We searched for the pressure that brought the mean nearest-neighbour distance of SiS2 (I-42d) to 2.1280 Å, to within 0.0010 Å, using PBEsol calculations in the unnamed plane-wave code. Only a fixed set of settings was available for the simulations: 0, 1.5, 3 and 6 GPa.

A first calculation at 0 GPa yielded 2.1410 Å.

The value so far was too high. Since pressure usually brings the atoms closer together, the next run used 1.5 GPa, which gave 2.1339 Å.

Drawing a straight line through the two latest results suggested about 2.7 GPa. The nearest setting, 3 GPa, gave 2.1281 Å.

This result fell within the tolerance, so no further runs were needed. In all, the search took three runs.